## Which of the crystals of space group P31m meets the density requirement

Out of 16 crystals of space group P31m, one with a density of 12.893 g/cm³ is wanted, within 0.400 g/cm³. The density of each candidate is calculated separately, with PET-MAD-S 1.6 in UPET.

For each candidate, the mean atomic mass is already known and is given in the following table.

| candidate | mean atomic mass (u) |
|---|---|
| ZnCd5Te6 | 116.1 |
| Al5GaSb6 | 77.9 |
| Al6As5P | 47.3 |
| Al3Ga2BN6 | 26.3 |
| Mg6SeS5 | 32.1 |
| Ta2NbV3N6 | 57.6 |
| Al3GaB2N6 | 21.4 |
| PtBi2 | 204.3 |
| Al5GaN6 | 24.1 |
| Sc3Al3Ga5BN12 | 31.0 |
| Al5GaP6 | 32.5 |
| Al5GaAs6 | 54.5 |
| Ga6AsN5 | 46.9 |
| TaNbN | 96.0 |
| Zn3Hg3TeSe5 | 110.0 |
| Al3Ga2InP6 | 43.4 |

Among crystals of space group P31m, a higher mean atomic mass has mostly gone together with a higher density in earlier results, and the search uses this to choose the next candidate. Starting with Al3Ga2BN6, the calculated density is 4.438 g/cm³. That is too low. A candidate with a higher mean atomic mass is needed, so ZnCd5Te6 (116.1 u) comes next and gives 5.671 g/cm³. Since the value is too low, the next choice is PtBi2, with a higher mean atomic mass of 204.3 u. The result is 12.772 g/cm³. That value is close enough to 12.893 g/cm³, so this crystal is the one sought, found after three runs.